Goal: a minimum direct gap of 0.61 eV, within 0.10 eV, among 14 crystals that contain molybdenum. Candidates are calculated singly with PBE in Quantum ESPRESSO. The crystal structures had been relaxed with PBEsol before these calculations. For all candidates, the mean atomic mass is known in advance:

| candidate | structure | mean atomic mass (u) |
|---|---|---|
| WMoO6 | P2_1 | 46.97 |
| WMoO6 | Pmm2 | 46.97 |
| CrW2MoO12 | Imm2 | 44.23 |
| W3MoO12 | Amm2 | 52.47 |
| CaHfMoO6 | P312 | 45.61 |
| CsAlMo2O8 | P-3m1 | 39.98 |
| CaMoSnO6 | P312 | 38.97 |
| CsLaMoO5 | P4/nmm | 55.97 |
| KMoS2 | P-1 | 49.79 |
| KAlMo2O8 | P-3m1 | 32.16 |
| W2MoO9 | P-3m1 | 50.64 |
| CsMo2BO8 | P-3m1 | 38.63 |
| W2MoO9 | Cmmm | 50.64 |
| CaTiMoO6 | P312 | 31.10 |

For crystals that contain molybdenum, earlier results link mean atomic mass and minimum direct gap: where the mean atomic mass is higher, the minimum direct gap is mostly smaller. This trend guides the choice. Starting with WMoO6 (P2_1), the minimum direct gap comes out as 1.33 eV. The value exceeds the target. A crystal with a higher mean atomic mass is next, W2MoO9 (P-3m1) with 50.64 u, and it gives 0.59 eV. That meets the tolerance. The search ends here after two runs.